## Identification of a crystal of prescribed band gap among crystals of space group Cm that contain selenium

The question is which of 14 crystals of space group Cm that contain selenium has a band gap of 0.51 eV, within 0.06 eV. Candidates were calculated one after another with PBE using SIESTA. For each candidate, the formation energy is known from previous calculations and is shown in the table below.

| candidate | formation energy (eV/atom) |
|---|---|
| Mg3SnPb2Se3S3 | −0.9370 |
| Bi3SbTe5Se | −0.2374 |
| ZnCd4SeS4 | −0.6843 |
| Mg7ZnTeSeS6 | −1.2472 |
| Bi2Sb2Te3Se3 | −0.2684 |
| Mg8TeSeS6 | −1.3337 |
| Ta3VSe10 | −0.3106 |
| Hg2SeS | −0.4028 |
| Mg2Cd3Te4Se | −0.6473 |
| Hf4Se3S5 | −1.5990 |
| Ag2As2TeSe2S3 | 0.0177 |
| Hg4Se3S | −0.3173 |
| Cd8Te6SeS | −0.4073 |
| Zn6SnTe6Se | −0.3124 |

In the search, use was made of the tendency, seen in earlier results for crystals of space group Cm that contain selenium, of a higher formation energy to go mostly with a smaller band gap.

The search was begun with Mg7ZnTeSeS6, for which 1.59 eV was obtained. The target having been exceeded, Hg2SeS was chosen for its higher formation energy of −0.4028 eV/atom. Its calculation gave 0.00 eV. According to a linear estimate, a formation energy of about −0.6736 eV/atom is required. The nearest candidate left is ZnCd4SeS4, at −0.6843 eV/atom, which gave 1.01 eV. By a linear estimate from the two latest results, the target corresponds to a formation energy of about −0.5449 eV/atom. The closest remaining candidate, Mg2Cd3Te4Se at −0.6473 eV/atom, yielded 1.22 eV. Against the rule of thumb, Mg2Cd3Te4Se led away from the target. The formation energy is thus not the sole factor, and further candidates were considered. As the value exceeded the target, Cd8Te6SeS, whose formation energy is higher at −0.4073 eV/atom, was calculated next and gave 0.48 eV. Since the result corresponds to the target of 0.51 eV, this crystal was taken as the one sought.